The aim is to find the pressure that brings the shortest interatomic distance of ZnGeP2 (chalcopyrite) to 2.311 Å with a tolerance of 0.003 Å. Calculations are carried out at the LDA level in the unnamed plane-wave code. The settings considered here are limited to -2, 0, 0.9 and 15 GPa.

The search begins at 15 GPa, where the value is 2.216 Å. The result to date is too low. It is established that pressure usually brings the atoms closer together, so the search continues with 0 GPa, for which a value of 2.317 Å is obtained. The last two runs, joined by a straight line, indicate a setting of about 0.89 GPa. The nearest available choice is 0.9 GPa, returning 2.310 Å. Agreement with 2.311 Å is thus achieved within the tolerance, concluding the search after three runs.